Among 8 crystals that contain oxygen, the aim was to find one with a minimum direct gap of 1.41 eV within 0.10 eV. The minimum direct gap was calculated for one candidate at a time with LDA in CP2K. All crystal structures had been relaxed with PBE before these calculations.

The mean atomic mass was already known for every candidate and is listed below.

```
candidate  structure  mean atomic mass (u)
KLaTi2O6       I-42m                 36.97
ZnSnO3           R32                 46.42
SiO2          Pna2_1                 20.03
ScAlGa2O6         R3                 30.74
AlGa3O6           R3                 33.21
Si2GeSnO8         C2                 31.29
ZnIn2O4       spinel                 51.29
Mg3Zn2O5        R-3m                 28.37
```

Earlier results for crystals that contain oxygen showed that those with a higher mean atomic mass mostly had a smaller minimum direct gap. This guided the choice of candidates.

The first candidate was Si2GeSnO8, for which the minimum direct gap came out as 3.16 eV. Since the value exceeded the target, the next candidate had a higher mean atomic mass. This was ZnSnO3 (46.42 u), which gave 0.99 eV. As the last result was too low, the search moved to a lower mean atomic mass and took KLaTi2O6 (36.97 u), giving 1.76 eV. The search ended without a match. From the results obtained and the rule that guided the search, the mean atomic mass of the wanted crystal was expected to lie between 36.97 u and 46.42 u, but none of the untried candidates fell in that range. The closest result was that of KLaTi2O6, at 1.76 eV.